The question is at which share of Cu replaced by Pd the density of Cu3Ag3Sn2 (Pmm2) reaches 10.3 g/cm³, within 0.1 g/cm³. I answered it with SevenNet-0 calculations in SevenNet. Calculations can only be done at 0, 33.3, 50, 83.3 and 100 %.

At 0 %, the first calculation gives 9.2 g/cm³. The first result, taken at the outermost setting, was under the target. The search can only move one way from there, so 50 % followed, giving 9.8 g/cm³. The change was in the right direction but fell short, so I continued to 83.3 %, which gives 10.1 g/cm³. Still short of the target, though moving the right way. A run further on at 100 % gives 10.3 g/cm³. That meets the target within the tolerance, and the search ends there.